There are 12 candidates, all of them crystals that contain cerium. We want one with a maximum zone-centre phonon frequency without LO shift of 410.46 cm⁻¹, accurate to 10.00 cm⁻¹. The calculations use PBEsol, run in the unnamed code. Earlier calculations provide one number per candidate, the bulk modulus. The table shows them.

```
candidate          bulk modulus (GPa)
Ce2GdO3 (P-3m1)                 160.8
LaCe2O3 (P-3m1)                 155.2
Ce3ZrO8 (C2/m)                  205.0
Ce2ZrS6 (P-3m1)                  90.2
Ce3HfO8 (C2/m)                  206.7
Ce3TiO8 (C2/m)                  200.0
CeYCo6B4 (P6/mmm)               228.4
Ce2ZrSe6 (P-3m1)                 71.6
RbCeSeO (Pmm2)                   28.6
Ce2YO3 (P-3m1)                  163.1
CeNiAs (P6_3/mmc)               115.6
Ce3SnO8 (C2/m)                  188.7
```

Earlier results give us a guide for crystals that contain cerium. The bulk modulus and the maximum zone-centre phonon frequency without LO shift mostly rise together in them. So a higher bulk modulus points to a higher maximum zone-centre phonon frequency without LO shift. A first calculation for Ce2ZrS6 yields a maximum zone-centre phonon frequency without LO shift of 292.58 cm⁻¹. That value is too low. A higher bulk modulus should help, so we try LaCe2O3 (155.2 GPa). The result is 385.63 cm⁻¹. From the last two points, a straight line predicts a bulk modulus of roughly 172.5 GPa. The nearest remaining crystal is Ce2YO3, with 163.1 GPa. It yields 407.63 cm⁻¹. That is close enough to 410.46 cm⁻¹. This crystal is our answer.